The question is which of 13 point defects in crystals that contain boron reaches a substitution energy of 2.97 eV within 0.20 eV. Each candidate gets its own HSE06 calculation in the unnamed plane-wave code.

Below is the change in volume per atom of each candidate, taken from earlier calculations.

```
candidate	crystal structure	defect	change in volume (%)
CuBSe2	I-42d	S-doped, cell of 32 atoms	-1.1
AgBC4N4	P-43m	As-doped, cell of 40 atoms	3.1
B13C2	R-3m	N-doped, cell of 60 atoms	-0.7
BaBBiS4	P-1	Zn-doped, cell of 42 atoms	-0.3
ZrB2	P6/mmm	V-doped, cell of 24 atoms	-2.8
HfB2	P6/mmm	Al-doped, cell of 54 atoms	2.1
BN	wurtzite	Ga-doped, cell of 72 atoms	2.3
WB2	P6_3/mmc	V-doped, cell of 48 atoms	-0.6
KZn2BBr2O3	R32	S-doped, cell of 36 atoms	1.0
Ru2B3	P6_3/mmc	Ni-doped, cell of 40 atoms	-0.5
InAg2BSe4	I-4	Ti-doped, cell of 32 atoms	-1.1
NbB2	P6/mmm	V-doped, cell of 54 atoms	-0.8
SiB3	Imma	Bi-doped, cell of 64 atoms	2.2
```

For point defects in crystals that contain boron, earlier results suggest that the substitution energy is mostly higher when the change in volume per atom is larger. I pick the next candidate with this in mind.

1. The first run, on Ni-doped Ru2B3, gives 1.92 eV.
2. The result is too low. Next is S-doped KZn2BBr2O3, whose change in volume per atom is larger at 1.0 %, and it gives 2.91 eV.

I stopped here, since this crystal fits the target of 2.97 eV.